The aim is to find the pressure at which the mean nearest-neighbour distance of SiGeO4 (C2) reaches 1.6422 Å, within 0.0008 Å. Calculations with PET-OMat-S in UPET 0.3.1 are used to answer this. Calculations are available only at the settings 0, 3, 6 and 12 GPa.

At 0 GPa, the first calculation yields 1.6574 Å.

It is established that pressure usually brings the atoms closer together. Since the value so far is too high, the search moved to 6 GPa, where the calculation gave 1.6486 Å.

A straight line through the last two runs reaches the target at about 10.4 GPa. The nearest available setting is 12 GPa, which gives 1.6418 Å.

This is close enough to the target of 1.6422 Å, and the search stops.